We want to find, among 9 crystals of space group P6_3mc, one with a bulk modulus of 23 GPa, give or take 1 GPa. I calculate the bulk modulus with r2SCAN+D3(BJ) in VASP for one candidate after the other. Here is the volume per atom of each candidate, as known from earlier calculations:

```
candidate	volume per atom (Å³)
Ga2TeSe	27.40
MoTeS	21.14
ReTeS	20.64
NiSe2	18.44
WTeS	21.22
In2TeSe	32.83
NiO2	9.72
TiSe2	22.19
Al2TeSe	28.01
```

What helps here is that, for crystals of space group P6_3mc, earlier results show a larger volume per atom mostly going with a lower bulk modulus. I picked candidates on that basis. Starting with Ga2TeSe, the result was 29 GPa. That is too high, so the next candidate has a larger volume per atom: Al2TeSe, with 28.01 Å³. It gave 27 GPa. The value is too high, so the next choice was In2TeSe, whose volume per atom is larger at 32.83 Å³. It came out at 24 GPa. That matches the target of 23 GPa within the tolerance, so this is the crystal I was looking for. It took three runs to find it.